Among 10 crystals of space group Pnma, we want one whose Young's modulus comes to 81.16 GPa, within 4.00 GPa. The calculations use SevenNet-0 in SevenNet 0.13.0, one candidate at a time.

Earlier calculations give us the mean nearest-neighbour distance of every candidate, listed here:

| candidate | mean nearest-neighbour distance (Å) |
|---|---|
| TlPbBr3 | 3.150 |
| Ga2SiO5 | 1.720 |
| LiZnF3 | 1.979 |
| HfSO5 | 1.605 |
| LiScO2 | 2.023 |
| PtSi | 2.438 |
| ScHO2 | 1.459 |
| NaAgS | 2.598 |
| LiZnPO4 | 1.709 |
| In2SiO5 | 1.806 |

We can use a trend seen in earlier results for crystals of space group Pnma. Those with a larger mean nearest-neighbour distance mostly have a lower Young's modulus, which tells us where to look.

For LiZnPO4, the first one we try, the Young's modulus is 91.72 GPa. We are above the target, which points to a larger mean nearest-neighbour distance. The next candidate is In2SiO5, with a mean nearest-neighbour distance of 1.806 Å, and it gives 113.35 GPa. This time the rule of thumb did not work: the result for In2SiO5 moved away from the target. Other things besides the mean nearest-neighbour distance matter, and the search goes on. Since the result is too high, the next candidate should have a larger mean nearest-neighbour distance. We take LiScO2 (2.023 Å) and get 104.87 GPa. If we draw a straight line through the last two results, the target falls at a mean nearest-neighbour distance of about 2.630 Å. The closest remaining candidate is NaAgS (2.598 Å), which gives 27.23 GPa. The value is below the target. We move to a smaller mean nearest-neighbour distance and pick PtSi, with 2.438 Å, which gives 79.19 GPa. This crystal matches the target of 81.16 GPa, so we are done after five runs.